Calculations with HSE06, performed in VASP for one candidate at a time, are used to find which of 12 crystals of space group Pmm2 has a band gap of 1.4 eV to within 0.1 eV. The calculations were performed on structures that had been relaxed with rev-vdW-DF2 beforehand. The following table gives the known mean atomic mass for every candidate.

| candidate | mean atomic mass (u) |
|---|---|
| Cr2PIBr2 | 70 |
| AlFeBi2O6 | 60 |
| VInPb2O6 | 68 |
| InPb2PO6 | 66 |
| TaInPb2O6 | 81 |
| CrAlCl2O2 | 30 |
| WMo3S8 | 61 |
| Pb4Se3S | 137 |
| CrGaS2Br2 | 58 |
| WMo3Se8 | 92 |
| AlGaB2N4 | 22 |
| WMo3Te8 | 124 |

Since earlier results for crystals of space group Pmm2 show a smaller band gap mostly where the mean atomic mass is higher, the candidates are chosen with this in view. The first candidate is WMo3Te8, with a calculated band gap of 1.2 eV. As the result falls short of the target, the next candidate should have a lower mean atomic mass. WMo3Se8, at 92 u, is chosen and yields 1.4 eV. Accordingly, this is the crystal sought, and the search is concluded.